# On the strain along [001] under uniaxial stress required for a given minimum direct gap of LaLuAl2O6 (I-42m)

At what strain along [001] under uniaxial stress does the minimum direct gap of LaLuAl2O6 (I-42m) reach 3.46 eV, to within 0.02 eV? This question is addressed here by calculations with PBEsol in SIESTA 5.4.2. The crystal structures had been relaxed beforehand with PBE. The set of settings at which calculations were possible is limited to 0, +1.2, +2.4 and +3.6 %.

The starting point is 0 %, for which the calculation returns 3.78 eV. A value that is too high at an extreme setting leaves only one direction open. Accordingly, +1.2 % was examined next, and it gave 3.68 eV. A straight line through the last two results reaches the target at about +3.8 %. The nearest available setting is +3.6 %, which gives 3.46 eV. The result is therefore within the tolerance, and the search concludes.